The workflow calculates the minimum direct gap of 13 crystals that contain cadmium, one at a time. It stops when a result lies within 0.1 eV of 3.1 eV. The calculations use PBE in Elk. The crystal structures were relaxed beforehand with PBEsol.

The mean atomic mass of every candidate is already known and is listed below.

| candidate | structure | mean atomic mass (u) |
|---|---|---|
| CdZnS2 | P3m1 | 60.5 |
| Zn3CdSeS3 | R3m | 60.5 |
| MgCdSeS | P3m1 | 61.9 |
| Cd2SeS | P3m1 | 84.0 |
| Cd2SeS | R3m | 84.0 |
| Cd3HgSe2S2 | Pmm2 | 95.0 |
| Cd2TeSe | P-4m2 | 107.8 |
| ZnCdF4 | Cmmm | 42.3 |
| CdS | rock salt | 72.2 |
| CdAs2 | I4_122 | 87.4 |
| CaCd2P2 | P-3m1 | 65.4 |
| ZnCd3TeSe3 | P3m1 | 95.9 |
| Zn3CdS4 | P3m1 | 54.6 |

Earlier results cover crystals that contain cadmium. They show that a higher mean atomic mass mostly comes with a smaller minimum direct gap. The workflow uses this to pick candidates.

The first calculation is for Cd3HgSe2S2. The minimum direct gap is 0.4 eV. The value falls short of the target. A crystal with a lower mean atomic mass is chosen next: ZnCdF4, at 42.3 u. It gives 3.1 eV. The sought crystal has been found. No further candidates are checked.